Which of these 14 crystals of space group Pm reaches a mean nearest-neighbour distance of 1.908 Å, within 0.030 Å? We find out by running WC in SIESTA on one candidate after another. For each candidate we already know the mean atomic mass, shown in the table below.

| candidate | mean atomic mass (u) |
|---|---|
| MgCd3O4 | 53.2 |
| AlGa2InAs2N2 | 57.4 |
| AlBSbAs | 58.6 |
| TiNi2PtSi4 | 59.1 |
| GeSn2Pb | 129.3 |
| Hf3Ge3N8 | 61.8 |
| GeSn2C | 80.5 |
| CoPt3B4 | 85.9 |
| ZrHfTi2O8 | 41.1 |
| ZrHfGe2O8 | 45.2 |
| TiPt4Si3 | 114.1 |
| Mg2GeSn5O8 | 52.7 |
| Mn3CoB4 | 33.4 |
| Sr6Ca5La3 | 81.6 |

We can use a trend from earlier results. For crystals of space group Pm, the mean nearest-neighbour distance is mostly larger where the mean atomic mass is higher.

The first candidate, TiPt4Si3, comes out at 2.437 Å. Above the target, so we choose CoPt3B4, whose mean atomic mass of 85.9 u is lower, and obtain 2.014 Å. By a linear estimate, the target should sit at a mean atomic mass near 78.8 u. So we try GeSn2C, whose mean atomic mass of 80.5 u is closest, and obtain 2.199 Å. The rule of thumb fails for GeSn2C, whose result moves away from the target. The mean atomic mass is not everything, so the search goes on. Since the result is above the target, we pick Hf3Ge3N8, with a lower mean atomic mass of 61.8 u. Result: 1.917 Å. This crystal meets the target, and we stop after four runs.